**Finding the biaxial strain in the (0001) plane that gives SiC (P6_3mc) a target density**

Which biaxial strain in the (0001) plane gives SiC (P6_3mc) a density of 3.142 g/cm³, to within 0.010 g/cm³? Runs with Tersoff in LAMMPS settle the question. You can run the calculation only at 0, +1.2, +2.4 and +3.6 %.

Run one uses 0 % and returns 3.215 g/cm³. So far the result is too high. We know that stretching a crystal usually lowers its density. This tells us which side to search, and the next run uses +1.2 %, which gives 3.147 g/cm³. The value is within the tolerance, and the search ends after two runs.